Using SevenNet-0 in SevenNet, we looked for the share of La replaced by Y at which the lattice parameter c of LaTeO (Cmce) equals 6.099 Å to within 0.010 Å. The calculations can only be carried out at 0, 25, 50, 75 and 100 %, so the answer has to come from among these settings.

Starting from 0 %, the result is 6.214 Å. The first run used the setting at the very end of the range, and its result came out too high. That leaves only the settings on one side of it, so the next run used 25 %, which gave 6.165 Å. The linear estimate from the last two runs is about 59 %. The closest setting we can use is 50 %, which yields 6.105 Å. This lies within the tolerance of the target, so the search ends here, after three runs.